### Matching a required density of Al6Sb3As2P (P3m1) through the biaxial strain in the (0001) plane

I wanted to know at which biaxial strain in the (0001) plane the density of Al6Sb3As2P (P3m1) would come to 3.69 g/cm³, within 0.01 g/cm³. This was worked out with PET-OMat-S calculations in UPET. Runs were possible only at the settings 0, +0.75, +1.5 and +2.25 %, so the calculations were limited to these values.

I started at 0 %, which gave 3.73 g/cm³. At this point the value was too high. From physics, stretching a crystal usually lowers its density. Following this, +1.5 % was run next and gave 3.64 g/cm³. From a straight line through the two most recent runs, the target lay at about +0.67 %. The next run was made at +0.75 %, the nearest available setting, and gave 3.69 g/cm³. This was within the tolerance of the target, so the search ended.